At what biaxial strain in the (110) plane does the density of Ba2Hf3PbO9 (P4/mmm) come to 8.60 g/cm³, within a tolerance of 0.02 g/cm³? Calculations with PET-OMat-S in UPET are used to find out. For this question the available runs cover -1.5, -0.75, 0, +0.75 and +1.5 % only.

At 0 %, the starting point, the calculation yields 8.77 g/cm³.
Given that stretching a crystal usually lowers its density, a result that is too high calls for a move toward +0.75 %. The run there gives 8.68 g/cm³.
By a linear estimate from the last two runs, the target should lie near +1.42 %. Using the closest available setting, +1.5 %, gives 8.60 g/cm³.
The value is close enough to the target of 8.60 g/cm³, which ends the search after three runs.